Using HSE12s in the unnamed plane-wave code, the band gap was computed candidate by candidate to find, among 12 crystals of three elements, one at 5.669 eV within 0.200 eV. All calculations used structures previously relaxed with HSE06.

The following table contains the mean atomic mass of all candidates, which was known in advance.

| candidate | structure | mean atomic mass (u) |
|---|---|---|
| CaCu2S2 | P-3m1 | 46 |
| Ag2SiTe3 | Cmc2_1 | 104 |
| LaNbO4 | I4_1/a | 49 |
| Ca2SnO4 | Pbam | 38 |
| ZrNiO3 | R-3 | 40 |
| ScInN2 | P-6m2 | 47 |
| HC2N3 | Cmc2_1 | 11 |
| MgZrO3 | R-3 | 33 |
| CaCu2Se2 | P-3m1 | 65 |
| ZnGeO3 | Pnma | 37 |
| HgZnTe2 | I-42d | 130 |
| CaCu2Te2 | P-3m1 | 84 |

The selection relied on a trend observed earlier for crystals of three elements: where the mean atomic mass was higher, the band gap was mostly smaller.

We began with CaCu2S2, which gave 2.645 eV. To raise the result, we selected HC2N3, whose mean atomic mass of 11 u was lower, and obtained 6.440 eV. As the result was too high, MgZrO3 followed, with a higher mean atomic mass of 33 u. It gave 6.603 eV. The calculation for MgZrO3 departed from the rule of thumb and moved the result away from the target, showing that more than the mean atomic mass mattered. We continued the search. To lower the result, we selected ZrNiO3, whose mean atomic mass of 40 u was higher, and obtained 5.633 eV. This value fell within the tolerance, so the crystal was accepted and the search was concluded.